The task was to find the biaxial strain in the (001) plane at which the volume per atom of PbF4 (I4/mmm) reached 15.44 Å³, within 0.02 Å³. This was determined with rev-vdW-DF2 calculations in Quantum ESPRESSO 7.5. The calculations could be set up at 0, +0.5, +1 and +1.5 % and at no other settings.

Run one was done at 0 % and gave 15.03 Å³. The last result was too low. The next setting, +0.5 %, was chosen on the side indicated by the fact that stretching a crystal usually gives it more volume. It gave 15.17 Å³. A straight-line estimate through the last two results gave roughly +1.46 %. Rounded to the nearest available setting, +1.5 %, this yielded 15.45 Å³. The result met the target of 15.44 Å³ within the tolerance, so no further runs were made.

All runs from the steps above were collected in the table below, earliest first.

```
strain (%)  volume per atom (Å³)
0                          15.03
0.5                        15.17
1.5                        15.45
```